Locating the strain along [11-20] under uniaxial stress that yields the required uniaxial stress in GaInSb2 (R3m)

Runs with PBEsol in VASP are used to determine the strain along [11-20] under uniaxial stress at which GaInSb2 (R3m) has a uniaxial stress of 1.10 GPa, within 0.10 GPa. The settings open to calculation are limited to -2, -1, +1 and +2 %.

The first run, at +1 %, gives 0.58 GPa. At this stage the result is too low. It is known that more stretching needs more tensile stress, so the search moved to +2 %, which gave 1.14 GPa. As this is within the tolerance around the target, the search ends. By interpolation, a value of exactly 1.10 GPa corresponds to about +1.93 %.